The target was a strain normal to the plane of 0.710 % for Si3GeO8 (C2), with a tolerance of 0.100 %, and the setting to find was the biaxial strain in the (001) plane. All runs used rigid-ion Morse in LAMMPS. The calculations could only be run at -1.6, -0.8, +0.8 and +1.6 %.

Starting at -1.6 %, I got -0.770 %. The result from the first run, made at an end setting, was too low. Because no setting existed past that end, the search could only continue in one direction, and +0.8 % gave 0.647 %. That was within the tolerance of the target, so the search stopped there.